The aim is to find the biaxial strain in the (010) plane at which KLaPdO3 (C2/m) has a volume per atom of 16.88 Å³ (tolerance 0.04 Å³). Calculations were run with SevenNet-l3i5 in SevenNet 0.13.0. The available settings are limited to -1.6, -0.8, 0, +0.8 and +1.6 %.

A first calculation at 0 % returns 16.64 Å³. The value so far is too low. Since stretching a crystal usually gives it more volume, the next run used +1.6 %, which gave 17.06 Å³. From a linear estimate the target should lie at roughly +0.91 %. The run is made at +0.8 %, the closest available setting, and returns 16.85 Å³. This meets the target within the tolerance, and the search finished after three runs.